# Searching crystals of space group Pmn2_1 for a target density

Which of 11 crystals of space group Pmn2_1 has a density of 2.9 g/cm³, to within 0.2 g/cm³? We calculate the density one candidate at a time with rev-vdW-DF2 in VASP 6.6.1. Below, each candidate is shown with its mean atomic mass, which is known beforehand.

```
candidate,mean atomic mass (u)
MgSnF4,36.5
SnPbTe2,145.3
BiSbS2I2,108.1
SiPbS2F2,56.2
Tl2NCl,114.6
WTe2,146.3
CrTeO6,34.4
Ge2NCl,48.7
Al2NCl,25.9
GeSnTeSe,99.5
WSnSe4,103.1
```

For crystals of space group Pmn2_1, earlier results suggest that the mean atomic mass and the density tend to rise together. That helps in choosing which candidate to try. For WSnSe4, the first candidate, the density is 7.0 g/cm³. We need a lower value, so we choose Al2NCl with its lower mean atomic mass of 25.9 u. It gives 2.5 g/cm³. Linear estimation from the last two results points to a mean atomic mass of about 32.8 u. Next is CrTeO6, closest at 34.4 u, giving 5.0 g/cm³. The search ends here without a match. Going by the results so far and the rule that guided the search, the crystal we want should have a mean atomic mass between 25.9 u and 34.4 u, but none of the candidates we have not yet tried falls in that range. The closest result was that of Al2NCl, at 2.5 g/cm³.